This search asks which of 9 crystals that contain antimony reaches a band gap of 0.27 eV, with a tolerance of 0.04 eV. The calculations use PW91 in GPAW and treat the candidates one by one. It is important to know that the atomic positions and cell shapes came from an earlier relaxation with PBEsol. Before calculating anything, we collect the known mean atomic mass of every candidate in a table.

```
candidate          mean atomic mass (u)
Au2SnBi2Sb (Pmm2)                 175.4
Ga2InSbN2 (Imm2)                   67.3
K3Na3Sb2O8 (P2)                    34.9
AlGaInSb3 (Imm2)                   96.1
Al5SbAs3P (Cm)                     51.2
AlGa2Sb3 (P6_3mc)                  88.6
TaNb2SbO10 (P4mm)                  46.3
Ga3SbN2 (P6_3mc)                   59.8
NbGeSb (P4/nmm)                    95.8
```

We can let earlier results guide the search. Among crystals that contain antimony, those with a higher mean atomic mass have mostly shown a smaller band gap.

A first calculation for TaNb2SbO10 gives 1.12 eV. This is too high, so we next try a crystal with a higher mean atomic mass: AlGaInSb3, whose mean atomic mass is 96.1 u. It gives 0.22 eV. Estimate by straight line: mean atomic mass ≈ 93.3 u. Next NbGeSb (95.8 u): 0.00 eV. The rule of thumb did not work for NbGeSb, whose result lies further from the target. The mean atomic mass is evidently not the whole story, and we keep searching. Since the result is too low, the next candidate should have a lower mean atomic mass. AlGa2Sb3, at 88.6 u, gives 0.25 eV. Since this result falls within the tolerance, we have found the crystal that matches 0.27 eV, after four runs.